Identification of a crystal with the required maximum zone-centre phonon frequency without LO shift among crystals that contain arsenic

From 10 crystals that contain arsenic, a crystal with a maximum zone-centre phonon frequency without LO shift of 441.58 cm⁻¹, within 20.00 cm⁻¹, is to be found. Candidates are calculated singly with PET-MAD-S 1.6 in UPET 0.3.1. Values of bulk modulus already calculated for the candidates are collected in the following table.

| candidate | structure | bulk modulus (GPa) |
|---|---|---|
| AlIn4As2P3 | R3m | 64 |
| In4B4As3P5 | Pmm2 | 93 |
| In3As2P | Imm2 | 59 |
| Ga6Sb3AsP2 | Pm | 59 |
| In5SbAs3P | Cm | 55 |
| Na4Au2SbAs | Amm2 | 26 |
| GaIn6As5N2 | R3m | 69 |
| Cu3AsP | Cmme | 100 |
| Al2BAs2P | I-4m2 | 85 |
| In7Sb6As | R3m | 45 |

For crystals that contain arsenic, earlier calculations indicate that the maximum zone-centre phonon frequency without LO shift is mostly higher where the bulk modulus is higher. Candidates are selected with this in mind.

The search starts with In3As2P, for which 304.84 cm⁻¹ is obtained.

This is too low, so a crystal with a higher bulk modulus is taken next: Al2BAs2P, with 85 GPa. It gives 592.71 cm⁻¹.

The linear estimate based on the last two results is a bulk modulus of 71 GPa. GaIn6As5N2, with 69 GPa, is the closest candidate left, and 529.45 cm⁻¹ is obtained.

The result is too high. AlIn4As2P3, whose bulk modulus is lower at 64 GPa, follows and gives 432.69 cm⁻¹.

The crystal sought is thus identified after four runs.